I looked for the pressure at which NbMoO5 (Amm2) has a density of 4.66 g/cm³, allowing 0.01 g/cm³ either way, using CHGNet 0.3.0 in the chgnet package. Please keep in mind that the runs are restricted to 0, 2, 4, 6 and 8 GPa.

The first run, at 0 GPa, gave 4.50 g/cm³. With the result too low, I relied on the fact that pressure raises the density. That points towards 2 GPa, which gave 4.56 g/cm³. Drawing a straight line through the last two results, one arrives at about 5.3 GPa. The closest setting available is 6 GPa, and it gave 4.66 g/cm³. With this result the target is met within the tolerance, after three runs.

Below is a table of all the runs mentioned, kept in their original order.

```json
[
  {"pressure (GPa)": 0, "density (g/cm³)": 4.50},
  {"pressure (GPa)": 2, "density (g/cm³)": 4.56},
  {"pressure (GPa)": 6, "density (g/cm³)": 4.66}
]
```